# Which of the crystals that contain tin has the effective electron mass we want

Which of 9 crystals that contain tin has an effective electron mass of 0.20 mₑ, to within 0.01 mₑ? To find out, the effective electron mass is calculated for one candidate at a time with PBEsol in Quantum ESPRESSO 7.5.

For each candidate, the minimum direct gap has already been calculated. Those values are as follows.

| candidate | structure | minimum direct gap (eV) |
|---|---|---|
| ZrHfSn2O8 | P-4m2 | 3.2 |
| Ba2TiSnO6 | Fm-3m | 3.0 |
| KLiSnN2 | P-4m2 | 0.7 |
| Mg3Sn2O5 | I4/mmm | 1.2 |
| SnSiO4 | Pnc2 | 2.5 |
| HfGe2SnO8 | Cmmm | 1.8 |
| TiGe2SnO6 | P4/mmm | 1.9 |
| Ge3SnO8 | Immm | 1.2 |
| CdSnS2 | R3m | 1.3 |

Previous results for crystals that contain tin suggest a useful rule: where the minimum direct gap is larger, the effective electron mass is mostly larger too. The search makes use of this.

For HfGe2SnO8, the first crystal calculated, the effective electron mass is 0.28 mₑ. Since the value is above the target, a crystal with a smaller minimum direct gap comes next. Mg3Sn2O5, whose minimum direct gap is 1.2 eV, yields 0.28 mₑ. That is too high, so the next candidate should have a smaller minimum direct gap: KLiSnN2, with 0.7 eV. It gives 0.20 mₑ. That settles it: this is the crystal that meets the target of 0.20 mₑ.